The density of InSe (rock salt) is to be brought to 4.41 g/cm³, within 0.10 g/cm³, by adjusting the share of In replaced by Al. Each setting is calculated with PBEsol using SIESTA. Calculations are available only at the following settings: 0, 25, 50, 75 and 100 %.

The first run, at 25 %, gives 5.88 g/cm³. This is too high, and one run does not show which way to move, so a second run is made at 75 %. It gives 4.89 g/cm³.

A linear estimate based on the last two runs gives about 99 %. Taking the nearest available setting, 100 %, the result is 4.34 g/cm³. The result agrees with the target of 4.41 g/cm³ within the tolerance, so the search stops here.